The question in this part is which of 10 crystals of space group R3m has an effective hole mass of 0.340 mₑ, within 0.008 mₑ, where the effective hole mass is calculated for one candidate at a time with LDA in SIESTA. For each of the candidates, the minimum direct gap had already been calculated previously, and the values are listed below.

```
candidate,minimum direct gap (eV)
Al3Ga2As3P2,1.33
TaBiC2,1.16
Al3In2As3P2,1.00
MgZn3Cd3Se7,0.88
InBiSe3,0.78
Ga2In3AsP4,0.53
Zn5Se2S3,1.59
NaBiPI,1.33
Sc2Te2Se,0.97
CdZnS2,1.45
```

Since earlier results for crystals of space group R3m show that a larger minimum direct gap generally comes with a larger effective hole mass, this was used as a guide in the search.

1. The search begins with Al3Ga2As3P2, for which the calculation gives 0.213 mₑ.
2. Because the last result is too low, Zn5Se2S3 was taken next, as its minimum direct gap of 1.59 eV is larger, and the calculation gives 0.357 mₑ.
3. The last two results give a straight line that reaches the target at a minimum direct gap of roughly 1.56 eV, and CdZnS2, whose minimum direct gap of 1.45 eV is nearest among those left, gives 0.345 mₑ.

As this falls within the allowed deviation from 0.340 mₑ, this crystal is the one that was sought, and the search stopped here.